**Finding the pressure that gives Li2TiPbO4 (I-4m2) a chosen mean nearest-neighbour distance**

The task is to find the pressure at which Li2TiPbO4 (I-4m2) has a mean nearest-neighbour distance of 2.0671 Å. A result within 0.0010 Å counts. We use PBE in Quantum ESPRESSO. Runs are possible at 0, 2, 4 and 6 GPa, and at no other setting.

Our starting point is 0 GPa. There the value is 2.0875 Å.

We are too high at the moment. Recall that pressure usually brings the atoms closer together. This points us to 4 GPa, which gives 2.0668 Å.

That is within the tolerance, so the search ends.